The task is to pick from 9 films that contain tin the one whose ionisation energy comes within 0.10 eV of 4.53 eV. Calculations with RPBE in GPAW are run for one candidate at a time. We start from structures that had already been relaxed with PBEsol.

The table below lists, for each candidate, the band gap obtained in earlier calculations.

| candidate | crystal structure | film | band gap (eV) |
|---|---|---|---|
| Si2Sn(100) | I4_1/amd | 4.1 Å, H-capped | 1.4 |
| SnO2(0001) | P3_121 | 10.4 Å | 1.9 |
| SnSiO4(100) | I-4 | 10.5 Å | 2.7 |
| Sn2SeS(100) | Pmn2_1 | 4.1 Å | 0.9 |
| Sn2PbTe2Se(11-20) | P3m1 | 4.4 Å | 1.0 |
| Si3Sn(010) | Fmm2 | 19.2 Å, H-capped | 0.5 |
| SnGeSiC(11-20) | P3m1 | 3.7 Å | 0.8 |
| Si2GeSn(11-20) | P3m1 | 8.1 Å, H-capped | 1.4 |
| GeSnO4(010) | Cmmm | 6.6 Å | 1.4 |

Earlier results give a useful hint here. For films that contain tin, a larger band gap mostly goes together with a higher ionisation energy, so we can use the band gap of each candidate to guide the choice.

The first candidate is SnSiO4(100), and its ionisation energy comes out as 7.82 eV. The value lies above the target, so the next candidate should have a smaller band gap. We take Si2Sn(100), with 1.4 eV, and obtain 4.59 eV. This is the crystal we were looking for, and it took two runs to find it.